# A target substitution energy among sulfur-doped crystals

Among 9 sulfur-doped crystals, we look for one with a substitution energy of -0.7 eV ± 0.1 eV. Candidates are calculated one by one with r2SCAN in the unnamed code.

Each candidate's change in volume per atom is already available from earlier calculations, as shown here.

| candidate | crystal structure | defect | change in volume (%) |
|---|---|---|---|
| AlGa5As6 | R3 | S-doped, cell of 24 atoms | -0.060 |
| Sr2Cu3O5 | Cmmm | S-doped, cell of 40 atoms | 2.793 |
| CdTe | wurtzite | S-doped, cell of 36 atoms | -1.762 |
| BaWO4 | I4_1/a | S-doped, cell of 24 atoms | 4.725 |
| Zn3Ga2Se6 | R3 | S-doped, cell of 33 atoms | -1.004 |
| ScVO4 | I4_1/amd | S-doped, cell of 36 atoms | 3.358 |
| SrSiO3 | C2/c | S-doped, cell of 30 atoms | 4.934 |
| Bi2SeO2 | I4/mmm | S-doped, cell of 25 atoms | -0.916 |
| TiSe | NiAs type | S-doped, cell of 36 atoms | -0.641 |

In earlier results on sulfur-doped crystals, the substitution energy was mostly higher for those with a larger change in volume per atom. This trend guides the choice. For S-doped BaWO4, the first candidate, the calculated substitution energy is 3.1 eV. The last result is above the target, so S-doped TiSe follows, whose change in volume per atom of -0.641 % is smaller. It yields -0.7 eV. With this result, the crystal fits the target of -0.7 eV, and no further candidates are needed. The search took two runs.